At which biaxial strain in the (0001) plane does the in-plane stress of LaYAl2O6 (R32) equal -8.0 GPa, within 1.0 GPa? The question is answered by PET-OMAD-S calculations in UPET 0.3.1. Runs are restricted to the settings -2.4, -1.2, +1.2 and +2.4 %.

The search begins at +2.4 %, where the result is 9.9 GPa.

At this stage the result was too high. It is known that more stretching needs more tensile stress. Accordingly, the search moved to +1.2 %, where the calculated value was 5.3 GPa.

A straight line through the last two runs reaches the target at about -2.3 %. The nearest available setting, -2.4 %, gives -11.2 GPa.

Drawing a straight line through the two latest results gives about -1.7 % for the target. The run is made at -1.2 %, the nearest available setting, and yields -5.6 GPa.

Between the adjacent settings -2.4 % and -1.2 % the calculated value passes the target of -8.0 GPa, but neither result is within the tolerance. Interpolating linearly gives an estimated setting of about -1.7 %. The closest result obtained is that for -1.2 %, -5.6 GPa.